## Searching crystals that contain scandium for a target band gap

There are 15 crystals that contain scandium to choose from. We want a band gap of 0.80 eV, with a tolerance of 0.10 eV. VASP 6.6.1 computes one candidate at a time with PBEsol.

The volumes per atom below are taken from earlier calculations, one per candidate.

| candidate | structure | volume per atom (Å³) |
|---|---|---|
| Sc6Al4GaInN12 | P-1 | 10.231 |
| ScVAs2 | R-3m | 17.719 |
| La2ScGaO6 | Fm-3m | 12.261 |
| Sc3Al3Ga2N8 | P3m1 | 12.064 |
| Sc3RhRu2 | P-3m1 | 15.961 |
| ScS | rock salt | 17.105 |
| Sc2In2BN5 | Cm | 12.033 |
| ScNi2Se3F | P-6m2 | 15.167 |
| ScGaBN3 | P-3m1 | 10.621 |
| Sc2GaInN4 | Pmmm | 11.172 |
| Y2Sc5N7 | Immm | 12.108 |
| YSc2AlGaN5 | Cm | 11.064 |
| Sc5AlIn2N8 | P2 | 11.209 |
| ScTa2AlO8 | P1 | 10.370 |
| ScGaIn2N4 | I-4 | 14.053 |

Earlier results for crystals that contain scandium show a pattern. Those with a larger volume per atom mostly have a smaller band gap. This guides the choice.

The first candidate is Y2Sc5N7. Its band gap comes out as 0.00 eV. The result lies below the target. So we move to a smaller volume per atom. ScTa2AlO8, with 10.370 Å³, gives 3.09 eV. A straight line through the last two results puts the target at a volume per atom of about 11.658 Å³. Among those left, Sc2In2BN5 comes nearest, at 12.033 Å³. It gives 0.74 eV. This matches the target of 0.80 eV. The crystal sought is found after three runs.